Search over biaxial strain in the (001) plane for a target minimum direct gap of KLaZr2O6 (Pmma)

For KLaZr2O6 (Pmma), the biaxial strain in the (001) plane is sought at which the minimum direct gap equals 3.50 eV to within 0.01 eV. The runs were made in VASP 6.6.1 with PBE. Only the settings -1.5, -0.75, 0, +0.75 and +1.5 % are available for the runs.

A first run was made at 0 %, giving 3.45 eV. As the value is too low and the direction could not yet be judged, a second run was carried out at +1.5 %. A value of 3.38 eV was obtained. According to a straight line through the last two points, the target lies at about -1.07 %. A run at the nearest setting, -0.75 %, yielded 3.47 eV. A linear estimate from the last two runs places the target near -1.50 %. The closest available setting is -1.5 %, where 3.50 eV was obtained. As the target is reached within the tolerance, the search is stopped. Four runs were made in all.